For WMo3S8 (Imm2), where does the mean nearest-neighbour distance hit 2.400 Å, to within 0.001 Å, as we vary the biaxial strain in the (010) plane? We find out with PBE+D3(BJ) in VASP. We're limited here, because the only settings available for a run are -0.8, 0, +0.8 and +1.6 %.

We start at +1.6 %, which gives 2.411 Å.

The value so far is too high, and since stretching a crystal usually moves its atoms apart, the next setting to try is 0 %, which gives 2.400 Å. That is close enough, and with two runs made the search is finished.